The aim is to find the share of Cl replaced by Se at which SrCl2 (fluorite) has a distance to the site's neighbours of 3.1014 Å, within 0.0040 Å. The distance to the site's neighbours is calculated with r2SCAN in VASP 6.6.1. The available settings are limited to 0, 6.25, 12.5 and 25 %.

At 25 %, the first run yields 3.1516 Å. With the extreme setting already giving too high a value, only settings in one direction are left to test. Next is 12.5 %, with a result of 3.1113 Å.

The value moved toward the target without reaching it. A run further on, at 6.25 %, gives 3.1020 Å. This meets the target of 3.1014 Å within the tolerance, and no further runs are needed.